**The biaxial strain in the (10-10) plane at which Cd2Hg2SeS3 (P3m1) attains a chosen density**

We next determine the biaxial strain in the (10-10) plane that gives Cd2Hg2SeS3 (P3m1) a density of 6.16 g/cm³, within 0.01 g/cm³, through a series of PET-OMat-S calculations in UPET. Runs are available at -2, -1, 0, +1 and +2 % and at no other settings.

The first run, at +1 %, gives 5.99 g/cm³.

The value so far is too low. Since stretching a crystal usually lowers its density, the next run moved to −1 %, which gave 6.10 g/cm³.

Following a straight line through the two most recent runs, we expect the target around −2.1 %. At −2 %, the nearest available setting, we obtain 6.16 g/cm³.

This is close enough to 6.16 g/cm³ to satisfy the tolerance, and the search stops at this point.